For FeNiPt (P3m1), the biaxial strain in the (0001) plane that gives a volume per atom of 13.237 Å³ within 0.010 Å³ is determined with MACE-MPA-0, using MACE. The available settings are limited to -1.5, -1, -0.5 and 0 %.

A value of 13.081 Å³ results from the initial run at -1 %.

The value obtained so far is too low. Since stretching a crystal usually gives it more volume, 0 % was run next, and 13.239 Å³ was obtained. At 0 %, the value of 13.239 Å³ lies within the tolerance of the target, and the search is ended after two runs.